### Screening crystals that contain indium for a target maximum zone-centre phonon frequency without LO shift

Search among 11 crystals that contain indium for a maximum zone-centre phonon frequency without LO shift of 244.41 cm⁻¹, tolerance 20.00 cm⁻¹. Method: PET-OMat-S+D3(BJ) in UPET, one candidate per run. Earlier runs already give the volume per atom for all candidates. See the table.

| candidate | volume per atom (Å³) |
|---|---|
| K2InAgF6 (Fm-3m) | 17.80 |
| In4As3P (P-43m) | 27.82 |
| AlIn2Sb3 (Imm2) | 32.91 |
| V3In3N8 (P-6) | 14.80 |
| In4Te3S3 (Cm) | 27.17 |
| In4SeC2S (I-4) | 21.36 |
| YInTe2Cl2 (Pc) | 33.18 |
| YScInN3 (P3m1) | 12.74 |
| InB5N6 (P-62m) | 9.87 |
| In4BSb3As2 (Cm) | 28.40 |
| YAl2InN4 (P4/mmm) | 11.36 |

Earlier results for crystals that contain indium show that a larger volume per atom mostly goes with a lower maximum zone-centre phonon frequency without LO shift. This guides the choice.

1. Run 1 is V3In3N8. The maximum zone-centre phonon frequency without LO shift comes out at 897.88 cm⁻¹.
2. Too high, so we look for a larger volume per atom. In4As3P has 27.82 Å³. It gives 293.74 cm⁻¹.
3. Linear estimate from the last two results: volume per atom near 28.88 Å³. Closest remaining candidate: In4BSb3As2, at 28.40 Å³. Result: 552.08 cm⁻¹.
4. In4BSb3As2 breaks the rule of thumb. Its result is further from the target, so the volume per atom alone is not enough. The search continues. With the result too high, I turned to YInTe2Cl2, which has a larger volume per atom (33.18 Å³), and obtained 249.50 cm⁻¹.

This crystal fits the target 244.41 cm⁻¹. The search ends here, after four runs.